# Finding the thickness of a film with (111) faces that gives Rh (fcc) a target density of states near the Fermi level

I look for the thickness of a film with (111) faces at which the density of states near the Fermi level of Rh (fcc) comes to 1.97 states/eV per atom, within 0.02 states/eV per atom, using PW91 in GPAW. I could only run the calculations at 4.4, 6.5, 8.7 and 10.9 Å.

The run at 8.7 Å comes first and gives 1.74 states/eV per atom. The result lies below the target, but the direction is not yet clear from one run, so I try 6.5 Å. That gives 1.81 states/eV per atom. The last step helped but not enough, so I go on to 4.4 Å, which gives 1.98 states/eV per atom. With this, the search is done. The result is within the tolerance, and it took three runs.